The aim is to find the pressure at which the lattice parameter a of ScInCdO4 (R3m) reaches 3.39 Å, to within 0.01 Å. This is determined from calculations with PET-MAD-S 1.6 in UPET. Runs can be carried out at 0, 3, 6 and 12 GPa, and nowhere in between.

A first run at 0 GPa yields 3.46 Å. At this stage the result is too high. It is known that pressure usually shortens the lattice parameters, so the search moved to 3 GPa, which gave 3.44 Å. The last two runs, joined by a straight line, reach the target at approximately 10.5 GPa. The next run is therefore at 12 GPa, which gives 3.38 Å. That is close enough to the target of 3.39 Å, and the search stops after three runs.